At what biaxial strain in the (0001) plane does the strain normal to the plane of Mg2ScSe3F (P-6m2) come to 0.8 %, within a tolerance of 0.2 %? This is settled by calculations at the WC level in SIESTA. Calculations are, however, available only at -3, -1.5, +1.5 and +3 %, so the answer must be drawn from these settings alone.

The calculation at +3 % returns -1.8 %.

Because a crystal that is stretched in a plane usually gets thinner across it, a value that is too low indicates which side of the range to explore. The next run, at -1.5 %, yields 0.9 %.

The target of 0.8 % is reached at -1.5 %, with a value of 0.9 %, after two runs.

An interpolation between the calculated points puts the exact value of 0.8 % at roughly -1.33 %.